### Screening crystals of four elements for a target maximum zone-centre phonon frequency without LO shift

This workflow searches 11 crystals of four elements for one whose maximum zone-centre phonon frequency without LO shift equals 246.43 cm⁻¹ to within 20.00 cm⁻¹, calculating candidates one after another with MACE-MPA-0 in MACE.

Each candidate's volume per atom has been calculated before, and the table below summarizes these results.

```
candidate           volume per atom (Å³)
MgZn2Cd3O6 (P31m)                   14.6
Zr3Mo3CN5 (P3m1)                    11.4
Mg5MnTe4Se2 (Cm)                    31.7
YScAl2O6 (I-42m)                     9.9
LaTiSO2 (P4/mmm)                    15.1
Ti2CoCuSb2 (R3m)                    17.5
Sc3Al2InN6 (C2/m)                   10.9
LiInSnO4 (Pmc2_1)                   12.1
BaTi2SnO6 (P4/mmm)                  12.8
ZrHfWN3 (P3m1)                      11.5
BaSrRuO4 (I4mm)                     15.0
```

Earlier results for crystals of four elements indicate that a larger volume per atom mostly goes with a lower maximum zone-centre phonon frequency without LO shift, and the workflow uses this to choose among the candidates.

For YScAl2O6, the first crystal calculated, the maximum zone-centre phonon frequency without LO shift is 794.52 cm⁻¹.

This is too high, so the next candidate should have a larger volume per atom. The choice is Mg5MnTe4Se2, whose volume per atom is 31.7 Å³, and it gives 256.30 cm⁻¹.

The result matches the target of 246.43 cm⁻¹ within the tolerance, so the search stops with this crystal.